For TiWO4 (Pmn2_1), which pressure gives a volume per atom of 10.66 Å³? A result within 0.02 Å³ counts. We find out with r2SCAN in VASP. Keep the available settings in mind. They are 0, 2, 4, 6 and 8 GPa, and nothing in between.

First run: at 0 GPa, we get 10.86 Å³. With the value too high, we look to what we know: pressure lowers the volume per atom. This points to 4 GPa, which gives 10.69 Å³. The value moved toward the target, but not all the way. The next setting is 6 GPa, further on. There we get 10.61 Å³. Here the search ends without a match. Between the neighbouring settings 4 GPa and 6 GPa, the results bracket 10.66 Å³. Neither is close enough. The closer one is 4 GPa, at 10.69 Å³. A straight-line estimate puts the target at roughly 4.7 GPa.